## A target density among crystals that contain platinum

Which of 11 crystals that contain platinum has a density of 8.987 g/cm³, within 0.300 g/cm³? The density is calculated with LDA in SIESTA, one candidate at a time.

The mean atomic mass of each candidate is known in advance, as the table shows:

```json
[
  {"candidate": "VPt", "structure": "P4/mmm", "mean atomic mass (u)": 123},
  {"candidate": "PtPb2", "structure": "P-3m1", "mean atomic mass (u)": 203},
  {"candidate": "Cu2Pt", "structure": "cubic Laves", "mean atomic mass (u)": 107},
  {"candidate": "Al4AgPtRu2", "structure": "R-3m", "mean atomic mass (u)": 77},
  {"candidate": "CoPtRu2Si4", "structure": "Pm", "mean atomic mass (u)": 71},
  {"candidate": "PtSnSe4", "structure": "P2_1/m", "mean atomic mass (u)": 105},
  {"candidate": "Pt3Ru", "structure": "P4/mmm", "mean atomic mass (u)": 172},
  {"candidate": "Ni3Pt", "structure": "Cu3Au type", "mean atomic mass (u)": 93},
  {"candidate": "V2CoPtSi4", "structure": "Pm", "mean atomic mass (u)": 59},
  {"candidate": "Pt3Te4", "structure": "R-3m", "mean atomic mass (u)": 157},
  {"candidate": "PdPtSi2", "structure": "P2_1/m", "mean atomic mass (u)": 89}
]
```

Past calculations on crystals that contain platinum point to a trend. A higher mean atomic mass mostly comes with a higher density. This guides the choice of candidates.

1. The search opens with PdPtSi2. Its density is 10.191 g/cm³.
2. The result is too high. The next pick is Al4AgPtRu2, with a lower mean atomic mass of 77 u. It returns 9.322 g/cm³.
3. The last two results define a straight line. It reaches the target at a mean atomic mass of roughly 72 u. CoPtRu2Si4, at 71 u, is the nearest candidate left, and it gives 9.079 g/cm³.

This crystal matches 8.987 g/cm³ closely enough. The search is over.